The task is to find, among 9 crystals that contain carbon, one with an elastic constant C13 of 48.69 GPa within 6.00 GPa. Each candidate is calculated in turn with PET-OMat-S in UPET. Known formation energies of the candidates, from earlier calculations, are listed below.

\begin{tabular}{lrr}
\hline
candidate & structure & formation energy (eV/atom) \\
\hline
GeSn2C & P-4m2 & 0.6010 \\
Nb5CN4 & R-3m & -0.8492 \\
ZrTaInC & P-6m2 & -0.5888 \\
VGeSnC & P-4m2 & 0.5525 \\
Ga2CS & P6\_3/mmc & 0.3196 \\
Mo3PC2 & R32 & -0.1081 \\
Hf4In2CN & P-3m1 & -0.8973 \\
Zr2Hf2CN3 & R3m & -1.6317 \\
VW2CN2 & P3m1 & -0.5040 \\
\hline
\end{tabular}

Among crystals that contain carbon, a higher formation energy has mostly gone with a lower elastic constant C13 in earlier results, so the search uses this as a guide.

First comes ZrTaInC. Its elastic constant C13 is 87.90 GPa. That is too high, so a crystal with a higher formation energy comes next: Mo3PC2, with a formation energy of −0.1081 eV/atom. It gives 201.44 GPa. The result for Mo3PC2 moved away from the target, against the rule of thumb, so formation energy is not all that counts. The search continues. To bring the value down, GeSn2C is taken next, since its formation energy is higher (0.6010 eV/atom). The result is 49.53 GPa. Match found. The search is complete after three runs.